Searching crystals of space group Cm that contain phosphorus for a wanted maximum zone-centre phonon frequency without LO shift

Among 12 crystals of space group Cm that contain phosphorus, I'm looking for one whose maximum zone-centre phonon frequency without LO shift comes to 295 cm⁻¹, within 9 cm⁻¹. Method: MACE-MPA-0 in MACE, one candidate per run.

For each candidate, the bulk modulus from earlier calculations is as follows.

```
candidate,bulk modulus (GPa)
Ga7InAs3P5,75
TaCrWAsP2,184
B5AsP2N2,187
AlGa5As2P4,81
Al3In2As4P,70
In3AsPN,70
In6As5P,55
Al4As3P,88
CrWP4,156
GaIn5As3P3,62
In6PN5,97
In4SbAsP2,54
```

Earlier results for crystals of space group Cm that contain phosphorus show that those with a higher bulk modulus mostly have a higher maximum zone-centre phonon frequency without LO shift as well. That guides which candidate to try.

First candidate: TaCrWAsP2. Its maximum zone-centre phonon frequency without LO shift comes out at 311 cm⁻¹.

Too high. Going to a lower bulk modulus, I picked CrWP4 (156 GPa), which gives 391 cm⁻¹.

With CrWP4, the result moved off target despite its bulk modulus. The search goes on. Since the result is above the target, we pick In6PN5, with a lower bulk modulus of 97 GPa. Result: 518 cm⁻¹.

Against the rule of thumb, In6PN5 moved away from the target. Bulk modulus is a guide, not the whole story. To lower the result, the next candidate has a lower bulk modulus: In4SbAsP2 at 54 GPa, yielding 292 cm⁻¹.

So this crystal is the one, and no further candidates need checking.